The task is to find the biaxial strain in the (001) plane that brings the in-plane stress of ZrHfO4 (P2_1/c) to -5.573 GPa, within 1.000 GPa. Each run is a PBEsol calculation in Quantum ESPRESSO. Runs are available only at -3, -1.5, +1.5 and +3 %.

The search starts at -3 %, which gives -11.043 GPa. At this point the value is too low. A known fact helps here: more stretching needs more tensile stress. It points the search toward -1.5 %. The value for -1.5 % is -5.310 GPa. This falls within the tolerance. No further runs are needed.